## Search for a target density among crystals of space group Fd-3m

Among 10 crystals of space group Fd-3m, a crystal with a density of 7.6 g/cm³, within 0.1 g/cm³, was sought by calculating the density of one candidate after another with PET-MAD-S 1.6 in UPET 0.3.1.

The following table lists the candidates with their previously known mean atomic masses.

```
candidate  mean atomic mass (u)
La2Zr2O7                  52.02
ZrNbN2                    53.04
Sn3N4                     58.88
RbOs2O6                   62.44
Zr2C                      64.82
La2Ti2O7                  44.14
CdPbTe2                  143.70
La2Hf2O7                  67.89
CO2                       14.67
Ag2BrCl                   82.77
```

In earlier results for crystals of space group Fd-3m, the mean atomic mass and the density mostly rise together, and this relation guided which candidate came next.

The initial candidate, Zr2C, has a calculated density of 6.1 g/cm³. The result lies below the target, and the search moves to a higher mean atomic mass. For Ag2BrCl (82.77 u) the calculation yields 6.0 g/cm³. Against the general tendency, Ag2BrCl lies further from the target, indicating that other factors besides the mean atomic mass play a part. As the value is below the target, CdPbTe2 is chosen next for its higher mean atomic mass of 143.70 u, and it gives 7.6 g/cm³. This crystal is therefore the one that was sought, and the search ended there.